At which biaxial strain in the (001) plane does the mean nearest-neighbour distance of Mn2PdIr (C2/m) reach 2.618 Å, within 0.002 Å? PBEsol calculations in the unnamed plane-wave code answer this. Calculations are available only at the following settings: -1, 0, +1 and +2 %.

At 0 %, the first run yields 2.603 Å. The value so far is too low. Since stretching a crystal usually moves its atoms apart, the next run uses +2 %, which gives 2.631 Å. The last two runs, joined by a straight line, meet the target at about +1.1 %. The run at +1 %, the nearest available, gives 2.617 Å. This is within the tolerance, which ends the search after three runs.